# Crystals that contain tellurium: search for a given formation energy

Goal: find among 12 crystals that contain tellurium a crystal whose formation energy is −0.6119 eV/atom, within 0.0100 eV/atom. Each candidate was calculated separately with PET-OMAD-S+D3(BJ) in UPET. The candidates and their already known mean atomic masses were as follows.

```
candidate       structure  mean atomic mass (u)
Zn6TeSe3S2           P3m1                 68.41
Mg3Te2Se             P3m1                 67.85
BiSbTeSe2             R3m                123.26
BiSbTe2Se          P2_1/m                132.98
Cd3Te2Se             P3m1                111.90
Mo5Te3Se7              Cm                 94.36
Zn3CdHg2Te3Se3       P31m                110.79
Zn2CdHg2Te5          Imm2                128.23
Zn3Te2Se             Imm2                 88.39
WMoTeSe3           Pmn2_1                107.38
Cd3TeSeS             Pmm2                 95.98
Cd5Te2Se2S            R3m                100.73
```

For crystals that contain tellurium, earlier results indicated that the formation energy is mostly higher where the mean atomic mass is higher. The choice was guided by this. First calculated was BiSbTeSe2, with a formation energy of −0.2379 eV/atom. Too high. The next candidate, Zn3Te2Se, had a lower mean atomic mass of 88.39 u and came out at −0.3985 eV/atom. This was too high, so a crystal with a lower mean atomic mass came next: Mg3Te2Se, whose mean atomic mass is 67.85 u. It gave −0.8811 eV/atom. This was too low, so a crystal with a higher mean atomic mass came next: Zn6TeSe3S2, whose mean atomic mass is 68.41 u. It gave −0.6122 eV/atom. This was the crystal we were looking for, so the search ended after four runs.